At which share of Ta replaced by Nb does the band gap of NaTaO3 (cubic perovskite) reach 1.62 eV, within 0.03 eV? PBE calculations in GPAW are used to find out. Only 0, 33.3, 66.7 and 100 % can be used as settings for the runs.

The first run, at 0 %, gives 2.27 eV. Since the first run, at the extreme setting, came out too high, the search can only move in one direction. 33.3 % comes next and gives 2.02 eV. A linear estimate from the last two points gives about 87 %. The closest setting available, 100 %, gives 1.63 eV. With the result this close to 1.62 eV, within the tolerance, no further runs are needed. The search took three runs.